Target: a volume per atom of 34.284 Å³ ± 0.700 Å³. Candidates: 9 crystals that contain antimony. Method: rSCAN, VASP 6.6.1, one candidate per run. Known mean atomic mass of the candidates:

```
candidate      structure  mean atomic mass (u)
PbSb               I-4m2                164.48
GaSb         zinc blende                 95.74
AlInSbN              R3m                 69.39
Al4SbAsP2          P-42m                 45.82
RbCdSb            P4/nmm                106.55
Ga3In2Sb3N8           Pm                 57.26
In2B3Sb4P            R3m                 78.01
BiSb                 R3m                165.37
Cu2Sb             P4/nmm                 82.95
```

The choice is guided by earlier results for crystals that contain antimony: in most of them, a higher mean atomic mass is accompanied by a larger volume per atom.

First to be calculated is PbSb, with 31.212 Å³.

Below target. Next: BiSb, higher mean atomic mass (165.37 u). Result: 34.331 Å³.

This crystal meets the target of 34.284 Å³, which concludes the search after two runs.